Among 11 crystals of space group C2/m, the search is for a crystal with a mean nearest-neighbour distance of 3.16 Å, within 0.04 Å, and the candidates are taken one by one and calculated with r2SCAN using VASP 6.6.1. The table below lists the candidates together with their mean atomic mass, which is already known.

```
candidate	mean atomic mass (u)
Hg4Te2SeS	146.1
GaAuTe2	130.5
LaAlAg2O4	55.7
NbAsP	66.3
Zr4CN3	52.4
HgPb4Te5	166.7
Ir3RuO8	67.1
SnBiSbTe4	137.1
NaCo2CuO4	33.5
Ti2NbAl9	36.0
ZrNbRe2	139.1
```

Among crystals of space group C2/m, a higher mean atomic mass has mostly gone together with a larger mean nearest-neighbour distance in earlier results, which provides a guide for the search. The search begins with SnBiSbTe4, whose mean nearest-neighbour distance comes out as 2.99 Å. The result lies below the target, so the next candidate should have a higher mean atomic mass. This is HgPb4Te5, whose mean atomic mass is 166.7 u, and it yields 3.16 Å. The search therefore ends with this crystal, which matches the target of 3.16 Å after two runs.